### TiSnO3 (Amm2): pressure for a specified lattice parameter c

For TiSnO3 (Amm2), the pressure giving a lattice parameter c of 5.705 Å, within 0.010 Å, is located through r2SCAN calculations in VASP 6.6.1. Calculations can be set up at 0, 2.5, 5 and 10 GPa and at no other settings.

A first calculation at 0 GPa yields 5.860 Å.

The current value is too high, and pressure usually shortens the lattice parameters. The search therefore moves to 2.5 GPa. The result there is 5.769 Å.

The last two runs, joined by a straight line, meet the target at roughly 4.3 GPa. The next run is at 5 GPa: 5.699 Å.

At 5 GPa, with 5.699 Å, the target of 5.705 Å is met. The search took three runs.

The table gives every run from the preceding steps, ordered as they were performed.

| pressure (GPa) | c (Å) |
|---|---|
| 0 | 5.860 |
| 2.5 | 5.769 |
| 5 | 5.699 |